A search of crystals that contain hafnium for a given band gap

Which of 12 crystals that contain hafnium reaches a band gap of 1.1 eV, within 0.2 eV? Candidates are calculated one after another with HSE06@PBE in GPAW. Structural relaxation was done separately, with PBE+D3(BJ), before these runs. Known mean atomic mass for all candidates is listed below.

```
candidate   structure  mean atomic mass (u)
HfS2             Pa-3                 80.87
HfBr2F2          Cmmm                 75.26
ZrHfI8             P2                128.49
ZrHfSnSe6        P3m1                 95.81
HfSb2H2O6       P-3m1                 47.27
ZrHfBr2Cl6         P1                 64.22
ZrHf2Se6         C2/m                102.45
HfSn2S6           R-3                 67.59
Hf3TeS5            R3                 91.49
Zr2Hf3S10        C2/m                 69.23
HfSn2Se6         C2/m                 98.86
HfPt2Se6         C2/m                115.83
```

Earlier results for crystals that contain hafnium show that those with a higher mean atomic mass mostly have a smaller band gap. This guides the choice of the next candidate.

1. Starting with HfSb2H2O6, the calculated band gap is 4.6 eV.
2. ZrHf2Se6 follows, chosen for its higher mean atomic mass of 102.45 u. Result: 1.0 eV.

The target is met within the tolerance, and this crystal ends the search.